This search covers 9 films with (100) faces. The goal is an electron affinity of 4.927 eV, within 0.070 eV. Candidates are calculated one at a time with PBE in ABINIT.

We start from known values. The table shows the band gap of each candidate, taken from earlier calculations.

| candidate | crystal structure | film | band gap (eV) |
|---|---|---|---|
| MgZnF4(100) | P-42_1m | 7.1 Å | 4.6 |
| BaHCl(100) | P4/nmm | 11.1 Å | 3.5 |
| KAlF4(100) | – | 7 Å, F at the surface | 6.4 |
| Si2Ge(100) | I-4m2 | 3.9 Å, H-capped | 2.1 |
| AlB2N3(100) | I-4m2 | 8.2 Å | 1.5 |
| AlGa4P5(100) | I-4m2 | 5.8 Å | 0.5 |
| Si3Sn(100) | Fmm2 | 8.1 Å, H-capped | 1.2 |
| KAlClF3(100) | – | 7 Å, Cl at the surface | 5.1 |
| KAlBrF3(100) | – | 7 Å, Br at the surface | 4.4 |

Earlier data on films with (100) faces help here. In these, the electron affinity is mostly smaller where the band gap is larger. This tells us which candidate to try.

We begin with KAlClF3(100), which gives 2.676 eV. Too low. We move to a smaller band gap and choose Si3Sn(100) (1.2 eV). The result is 3.559 eV. This is too low. So we pick a crystal with a smaller band gap: AlGa4P5(100), with 0.5 eV. It gives 4.959 eV. The value agrees with 4.927 eV within the tolerance. So this crystal is the one we wanted.